Dependence of the density of Ti4Co5Pt (P4/mmm) on biaxial strain in the (001) plane

Calculations with PBE in VASP are used to find the biaxial strain in the (001) plane at which Ti4Co5Pt (P4/mmm) attains a density of 8.45 g/cm³, to within 0.01 g/cm³. Runs can be carried out at 0, +1, +2 and +3 %, and at no other setting.

The search begins at 0 %, where the result is 8.65 g/cm³. Physical reasoning fixes the next step. The present value is too high, and stretching a crystal usually lowers its density, so the search continues with +1 %, giving 8.55 g/cm³.

The last two runs, joined by a straight line, point to roughly +2.0 %. At +2 %, the closest setting that can be used, the result is 8.45 g/cm³. The target of 8.45 g/cm³ is thereby met within the tolerance, and the search ends after three runs.